Here we go through 8 films that contain germanium, calculating the electron affinity of one at a time with PBE in GPAW 26.7.0, until one reaches 4.14 eV within 0.02 eV. For each candidate the band gap is already known from earlier calculations:

```
candidate,crystal structure,film,band gap (eV)
GeSn2Pb(11-20),P3m1,4.6 Å,0.2
ZrGeO4(001),I4_1/a,8.0 Å,3.6
SiGe(110),zinc blende,"13.9 Å, H-capped",1.0
Si4Ge(100),C2/m,"5.6 Å, H-capped",1.8
Ge2SnTe2Se(11-20),P3m1,6.3 Å,0.6
GeSn3(11-20),P3m1,"9.1 Å, H-capped",0.6
Si2Ge3Sn(010),Imm2,"18.4 Å, H-capped",0.4
Ge5Sn(100),C2/m,"12.5 Å, H-capped",0.2
```

Earlier results for films that contain germanium show that those with a larger band gap mostly have a smaller electron affinity. This guides the choice of candidates. The search begins with Si2Ge3Sn(010). Its calculated electron affinity is 3.79 eV. We need a higher value, so we choose GeSn2Pb(11-20) with its smaller band gap of 0.2 eV. It gives 4.14 eV. This crystal is the one we were looking for.